### How the lattice parameter c of Al2O3 (C2/m) responds to share of Al replaced by Ga

This search looks for the share of Al replaced by Ga that brings the lattice parameter c of Al2O3 (C2/m) to 5.83 Å. A deviation of up to 0.01 Å is accepted. All runs use PET-OMAD-S in UPET. Runs were possible only at the settings 0, 25, 50, 75 and 100 %.

We begin at 75 %. The result is 5.78 Å. The target is higher than this. A second point at 50 % is taken to find the direction. It returns 5.73 Å.

A straight line through the last two runs reaches the target at about 100 %. The nearest available setting is 100 %. It gives 5.82 Å. The tolerance is met, and the search stops after three runs.